WMoS4 (single layer): the strain along the line at right angles to a shortest lattice vector under uniaxial stress that gives an electron affinity of 4.42 eV within 0.01 eV is sought. Each run uses PBE in GPAW 26.7.0. The grid of settings is fixed at 0, +1.5, +3 and +4.5 %, so every run has to use one of these.

The first calculation, at 0 %, returns 4.14 eV. Starting at an end of the range gave a value that was too low. That leaves settings on one side only. The next run uses +3 % and gives 4.32 eV. Straight-line estimate: +4.7 %. Next run at +4.5 %, the nearest available, returns 4.42 eV. At +4.5 % the result, 4.42 eV, meets the target of 4.42 eV.

Below is each run from this entry, listed in the order it was made.

```
strain (%),electron affinity (eV)
0,4.14
3,4.32
4.5,4.42
```